## Locating a target value of band gap among crystals of space group I-4

The aim of this search is to identify, among 17 crystals of space group I-4, one whose band gap equals 4.095 eV to within 0.200 eV. Each candidate was calculated individually with Quantum ESPRESSO at the PBE level. Each candidate's mean nearest-neighbour distance is already known from earlier calculations, and the values are tabulated as follows.

```
candidate	mean nearest-neighbour distance (Å)
LiMnPO4	1.6991
GeSnSe4	2.4253
AlPO4	1.5736
Cu2GePbSe4	2.5176
TiSiO4	1.6597
NaLiB2O4	1.6571
SrLa4HgSe8	2.9835
ZnGaInTe4	2.7066
KIn2AgS4	2.5820
ZrHfSiGeO8	1.7996
ZnGa2Se4	2.4606
ZnGa2Te4	2.6750
Al2AsPO8	1.6504
AlGaCu2S4	2.2959
MgZnCd2Te4	2.7498
HfZn4SiO8	1.8504
SrCaTiSnO6	2.0929
```

The choice of the next candidate draws on earlier results for crystals of space group I-4, in which a larger mean nearest-neighbour distance was mostly accompanied by a smaller band gap.

The first candidate is LiMnPO4, for which the band gap comes out at 2.604 eV.

Being below the target, this result points to a smaller mean nearest-neighbour distance. AlPO4, with 1.5736 Å, was therefore calculated next and gives 5.710 eV.

The last two results, connected by a straight line, point to a mean nearest-neighbour distance of around 1.6389 Å. Of those remaining, Al2AsPO8 lies nearest at 1.6504 Å and yields 4.515 eV.

Being above the target, this result points to a larger mean nearest-neighbour distance. TiSiO4, with 1.6597 Å, was therefore calculated next and gives 4.078 eV.

This is the crystal sought, identified after four runs.